This search covers 11 crystals of three elements. The aim is a Debye temperature of 454.6 K, within 10.0 K, calculated with PBE in VASP 6.6.1, one crystal after another.

For each candidate, the volume per atom is already known from earlier calculations. The table collects these values.

```
candidate  structure  volume per atom (Å³)
Mg3SeO2        P-3m1                  13.1
Na4BrF3        Pm-3m                  17.7
ZrGeO4         I-4m2                  12.8
Hg2TeS          R-3m                  25.3
Sr2CaO3        P-3m1                  16.4
Mg2SnSe3       P-3m1                  23.3
AlB3As4        P-43m                  16.3
Ba2Ta2O7       Fd-3m                  15.0
LaIn2N3        P-3m1                  14.8
ZnCd2Te3        P3m1                  34.0
TiSiO4          Pmma                  20.8
```

Earlier results for crystals of three elements show that those with a larger volume per atom mostly have a lower Debye temperature. This guides the choice of candidates.

Starting candidate AlB3As4. Result: 546.8 K. That is too high, so we move to a crystal with a larger volume per atom: TiSiO4, at 20.8 Å³. It gives 460.4 K. That matches 454.6 K, and the search ends with this crystal after two runs.